**Finding the right biaxial strain in its plane for a chosen band gap in ZrHfSe2S2 (single layer)**

Calculations with LDA (VWN), run in FLEUR, are used to find the biaxial strain in its plane that brings the band gap of ZrHfSe2S2 (single layer) to 0.271 eV, allowing 0.030 eV either way. Before any of these values were calculated, the structures were relaxed using PBEsol. Any answer has to come from a short list, since runs are available at -2, -1, 0, +1 and +2 % and nowhere in between.

We begin at 0 %, which yields 0.535 eV. That is too high, and a single run does not show which way to go, so a second is made at −2 %. It gives 0.267 eV. The result is within the tolerance, so the search finishes after two runs.